Target: a mean nearest-neighbour distance of 2.7619 Å, within 0.0400 Å. Candidates: 11 crystals of space group P4/mmm. Each is calculated in turn with PBEsol, using SIESTA 5.4.2.

For all candidates, the mean atomic mass is already available:

```
candidate,mean atomic mass (u)
Ba3Hf2PbO9,74.7
Sr3Zr2NbO9,45.5
ZnPt,130.2
Cs3RbIBrCl2,95.2
AgPt5,180.5
MgZnSe2,61.9
BaCo2Bi2O,114.9
SnPbTe2,145.3
KZn4As3,65.7
TiCo2Ni,56.1
Cu2AuSn,110.7
```

Since earlier results for crystals of space group P4/mmm mostly pair a higher mean atomic mass with a larger mean nearest-neighbour distance, the search is guided by the mean atomic mass.

The first candidate is SnPbTe2. Its mean nearest-neighbour distance comes out as 3.1957 Å. Too high, so next a crystal with a lower mean atomic mass: Cu2AuSn, at 110.7 u. It gives 2.7704 Å. The search is over: this is the crystal sought. Total: two runs.